A target density among crystals of three elements

The aim is to find, among 9 crystals of three elements, one with a density of 6.12 g/cm³ (tolerance 0.10 g/cm³). Each candidate is calculated in turn with PBE+D3(BJ) in SIESTA. Candidates and their mean atomic mass, known beforehand:

```
candidate,structure,mean atomic mass (u)
In2CdTe4,I-4,121.8
Li3AlH6,R-3,5.4
Al8As3P5,Pm,37.2
Cs2CdF4,I4/mmm,64.9
Hg6Si2O7,C2/m,91.4
MgZn2O3,I-4m2,33.8
Ga2InAs3,I-4m2,79.8
In2AsN,Pmn2_1,79.6
Ga5As4P,R3m,67.9
```

For crystals of three elements, earlier results mostly pair a higher mean atomic mass with a higher density, and this guides the search.

First up is Ga5As4P: 4.96 g/cm³. Too low. Next is Hg6Si2O7, with the higher mean atomic mass of 91.4 u, giving 9.21 g/cm³. A straight line through the last two results puts the target at a mean atomic mass of about 74.3 u. Closest among those left is In2AsN (79.6 u), which gives 6.10 g/cm³. This lies close enough to the target of 6.12 g/cm³, which makes this crystal the answer.